Screening crystals of space group R-3c by elastic constant C33

Here I try to find, out of 10 crystals of space group R-3c, one whose elastic constant C33 is 55.18 GPa within 8.00 GPa. Each candidate is calculated separately with PBEsol in VASP 6.6.1. From earlier calculations, I already have the formation energy for every candidate:

```
candidate	formation energy (eV/atom)
CdSe3C	0.269
Sr3LiAsO6	-2.467
LiNO3	-1.103
TeO3	-0.945
Al2S3	-1.101
LuBS3	-1.144
CdCS3	0.012
ZnGeO3	-1.438
ZrHgS3	-0.903
AlBO3	-2.825
```

Among crystals of space group R-3c, those with a higher formation energy have mostly shown a lower elastic constant C33 in earlier results. I relied on this when selecting candidates.

My first calculation is for Sr3LiAsO6 and gives 194.65 GPa. Too high, so next comes Al2S3 with a higher formation energy of −1.101 eV/atom, giving 185.45 GPa. The result is too high. I move to a higher formation energy and try CdSe3C (0.269 eV/atom), which gives 45.15 GPa. A linear estimate gives a formation energy of about 0.171 eV/atom. The nearest remaining candidate is CdCS3 with 0.012 eV/atom, and its result is 53.96 GPa. With this result, the search is complete. This is the crystal I was after.